We search for the strain along [0001] under uniaxial stress at which the Fermi velocity of GaAgTeSe (P3m1) reaches 6.309 ×10⁵ m/s within 0.005 ×10⁵ m/s, using PBE+D3 calculations in GPAW 26.7.0. A preceding relaxation with PBEsol provides the crystal structures used here. The available settings are limited to -2.4, -1.6, -0.8 and 0 %.

The search begins at 0 %, which gives 6.365 ×10⁵ m/s. Because the first run already sits at the end of the available range and its result is too high, the search continues on the one remaining side with -0.8 %, which yields 6.332 ×10⁵ m/s. The last two runs define a straight line that meets the target at about -1.36 %. We therefore calculate at -1.6 %, the nearest option, which gives 6.308 ×10⁵ m/s. The search therefore ends after three runs, since the result falls within the tolerance.

The table that follows gives each run described above, in chronological order.

```
strain (%)	mean Fermi velocity (×10⁵ m/s)
0	6.365
-0.8	6.332
-1.6	6.308
```